### Setting the band gap of TiS3 (P2_1/m) by varying the shear strain between [100] and [010]

The question is which shear strain between [100] and [010] gives TiS3 (P2_1/m) a band gap of 5.80 eV, with a tolerance of 0.01 eV. LC-ωPBE calculations in VASP settle it. The crystal structures were relaxed beforehand with HSE06+D3. Runs are restricted to 0, +1.8, +3.6 and +5.4 %, and the search is confined to these settings.

At 0 %, the first calculation gives 5.84 eV. The search began at the limit of the available settings, and the result there was too high. With only one direction left open, the next run took +1.8 % and returned 5.80 eV. Since the result is within the tolerance, the search ends.